**Searching crystals that contain silicon for a chosen minimum direct gap**

We want to find, among 10 crystals that contain silicon, a crystal whose minimum direct gap is 1.43 eV, allowing 0.20 eV. The minimum direct gap is calculated for one candidate after another with rev-vdW-DF2 in CP2K. The table below gives the volume per atom of the candidates, as found in earlier calculations.

| candidate | structure | volume per atom (Å³) |
|---|---|---|
| GeSiC2 | R3m | 11.854 |
| SiO2 | I4/mcm | 12.740 |
| BaAlSiH | P3m1 | 21.031 |
| SnSiO4 | F-43m | 22.692 |
| TiPdSi | half-Heusler | 16.781 |
| WSiO5 | Pm | 13.075 |
| SiGe | R-3m | 22.027 |
| SiO2 | P3_121 | 12.356 |
| SiO2 | I4_1/amd | 8.766 |
| TiNiSi | half-Heusler | 14.278 |

Among crystals that contain silicon, a larger volume per atom has mostly gone with a smaller minimum direct gap in earlier results. We use this to decide which candidate to try. For SiO2 (I4/mcm), the first candidate, the minimum direct gap is 5.24 eV. Too high. The next candidate, SiGe, has a larger volume per atom of 22.027 Å³ and gives 0.36 eV. The straight line through the two most recent results meets the target at a volume per atom near 19.991 Å³. So BaAlSiH is next, at 21.031 Å³, and it gives 1.18 eV. The result falls short of the target. Next comes TiPdSi, with a smaller volume per atom of 16.781 Å³, and it gives 1.54 eV. So this is the crystal in question, and no further candidates need to be checked.